I need the biaxial strain in the (010) plane at which InAlSb2 (Cm) has a volume per atom of 32.11 Å³, with a tolerance of 0.06 Å³. To find it I ran PBEsol calculations in VASP at several settings. Only the following settings can be run: -1.5, -0.75, 0, +0.75 and +1.5 %.

A first calculation at 0 % yields 31.81 Å³.

It is known that stretching a crystal usually gives it more volume. The value I have is too low, so I stepped to +0.75 % on the appropriate side and obtained 32.13 Å³.

The result is within tolerance of the target, so no further runs are needed. Total: two runs.

For exactly 32.11 Å³, interpolation between the runs gives roughly +0.703 %.